Crystals that contain scandium: selection of a candidate by effective hole mass

The question addressed is which of 13 crystals that contain scandium reaches an effective hole mass of 1.645 mₑ, within 0.060 mₑ. The effective hole mass is obtained candidate by candidate from PBEsol calculations in GPAW.

The band gap of each candidate is known from earlier calculations and is listed below.

```
candidate,structure,band gap (eV)
NaSc2AgO4,C2/m,2.29
LaYSc2O6,R32,3.93
Y2ScAlO6,R-3,4.40
KSc2AgTe4,P2/m,0.36
ScAlGaBiO6,R3,2.87
NaScTe2,I4/mcm,0.67
YScAl2N4,Fmmm,0.66
Sc2GaInO6,P-3m1,2.07
ScBSF4,F-43m,1.92
KScTi2O6,P4/mmm,1.84
YScSi2O7,C2,4.76
ScAlGaInSe6,R3,0.77
ScInB2S6,R-3,1.24
```

Earlier results for crystals that contain scandium show that those with a larger band gap mostly have a larger effective hole mass. This guides the choice of candidates.

For ScAlGaInSe6, the first candidate, the effective hole mass comes out as 0.806 mₑ.

The value is below the target. A larger band gap is therefore sought, and ScAlGaBiO6 (2.87 eV) is calculated next, giving 1.658 mₑ.

Accordingly, this is the crystal sought, and the search is concluded.